**Pressure as a handle on the mean nearest-neighbour distance of Os (hcp)**

In this exercise, the pressure is varied until the mean nearest-neighbour distance of Os (hcp) lies within 0.0006 Å of 2.6668 Å. The mean nearest-neighbour distance is calculated with r2SCAN in VASP. Keep in mind that calculations are possible at 0, 1.5, 3 and 6 GPa only.

Starting at 3 GPa, the result is 2.6725 Å. So far the result is too high, and it is known that pressure usually brings the atoms closer together. The search therefore continues with 6 GPa and obtains 2.6669 Å. The target of 2.6668 Å is now met within the tolerance, and the search is complete.